Searching crystals of space group P4/nmm for a target Fermi velocity

Here the question is which of 10 crystals of space group P4/nmm gives a Fermi velocity of 7.448 ×10⁵ m/s. A deviation of 0.200 ×10⁵ m/s is allowed. The Fermi velocity is calculated candidate by candidate, using LDA in GPAW.

Each candidate's volume per atom comes from an earlier calculation. The table gathers these values.

| candidate | volume per atom (Å³) |
|---|---|
| TaAg | 16.776 |
| CuSn | 17.829 |
| NiS | 15.001 |
| CuMo | 13.293 |
| InBi | 28.358 |
| TaMo | 15.971 |
| MgAu | 17.482 |
| TiAu | 16.109 |
| CuW | 13.492 |
| ZrS | 16.834 |

The choice is guided by earlier results. In crystals of space group P4/nmm, the volume per atom and the Fermi velocity mostly rise together. A larger volume per atom points to a higher Fermi velocity.

The search begins with MgAu. The Fermi velocity is 9.576 ×10⁵ m/s.

The result is above the target. A crystal with a smaller volume per atom is needed. CuMo has a volume per atom of 13.293 Å³, and it gives 4.217 ×10⁵ m/s.

A straight line through the last two results puts the target at a volume per atom of about 15.819 Å³. Among the crystals left, TaMo comes nearest, at 15.971 Å³. It gives 7.343 ×10⁵ m/s.

That is close enough to 7.448 ×10⁵ m/s. So this crystal is the answer. It took three runs.